**Screening crystals of two elements by minimum direct gap**

The question is which of the 13 crystals of two elements reaches a minimum direct gap of 1.5 eV within 0.1 eV. Each candidate gets its own calculation with vdW-DF-C09 in SIESTA.

The mean atomic mass of each candidate is listed below. These values are already known.

| candidate | structure | mean atomic mass (u) |
|---|---|---|
| WSe2 | P6_3/mmc | 114 |
| NaN3 | R-3m | 16 |
| MgSe | zinc blende | 52 |
| RuO4 | C2/c | 33 |
| In2O3 | P-3m1 | 56 |
| GaN | wurtzite | 42 |
| MoS2 | P6_3/mmc | 53 |
| Si3N4 | P6_3/m | 20 |
| GaN | zinc blende | 42 |
| MoTe2 | P6_3/mmc | 117 |
| MoSe2 | P6_3/mmc | 85 |
| MgO | rock salt | 20 |
| GaSe | P6_3mc | 74 |

Earlier results for crystals of two elements show that a higher mean atomic mass mostly goes with a smaller minimum direct gap. This guides the choice among the candidates. The search starts with MgO. The result is 4.5 eV. Since this exceeds the target, the search moves to a higher mean atomic mass. MoSe2 has 85 u and gives 1.4 eV. This crystal matches the target. The search ends after two runs.